Using r2SCAN in VASP 6.6.1, we calculate the minimum direct gap of 9 crystals of four elements one by one until one comes within 0.080 eV of 2.820 eV. Here is the volume per atom of each candidate, taken from earlier calculations.

| candidate | structure | volume per atom (Å³) |
|---|---|---|
| Sc2ZrPbO6 | R32 | 12.9 |
| YTi2AgO6 | Pmn2_1 | 11.2 |
| CaZnBiF | P4/nmm | 20.9 |
| MgCd5SeS5 | Cm | 25.5 |
| BaTa2Bi2O9 | I4/mmm | 13.8 |
| MoSnPbO6 | P312 | 14.3 |
| Ga2Cu2TeS3 | C2 | 20.6 |
| YAlGa2N4 | I-4 | 12.6 |
| HfSi2GeO8 | C2/m | 9.3 |

Earlier results for crystals of four elements show that those with a larger volume per atom mostly have a smaller minimum direct gap. We use that to pick the next candidate. We start with MgCd5SeS5, which gives 1.742 eV. Too low, so the next candidate should have a smaller volume per atom. We take Ga2Cu2TeS3 (20.6 Å³) and get 0.977 eV. Ga2Cu2TeS3 does not follow the rule of thumb: its result moved away from the target. So the volume per atom is not everything, and we continue. To bring the value up, we choose a crystal with a smaller volume per atom, namely YAlGa2N4 (12.6 Å³). The result is 2.954 eV. From the last two results, a straight line suggests a volume per atom of about 13.1 Å³. Among the remaining crystals, Sc2ZrPbO6 with 12.9 Å³ is closest. It gives 2.800 eV. This is close enough to the target of 2.820 eV, so the search ends with this crystal after four runs.